Setting the minimum direct gap of TiMnO3 (R3c) through the choice of pressure

Which pressure gives TiMnO3 (R3c) a minimum direct gap of 1.660 eV, within 0.007 eV? Runs with r2SCAN in VASP 6.6.1 settle it. You can run the calculation at 0, 2.5, 5, 7.5 and 10 GPa, but at no other setting.

The run at 2.5 GPa comes first and returns 1.606 eV. The value is too low, and with only one run the direction is open, so a second run is made at 0 GPa. Result: 1.658 eV. That meets the target 1.660 eV within the tolerance. Search complete after two runs.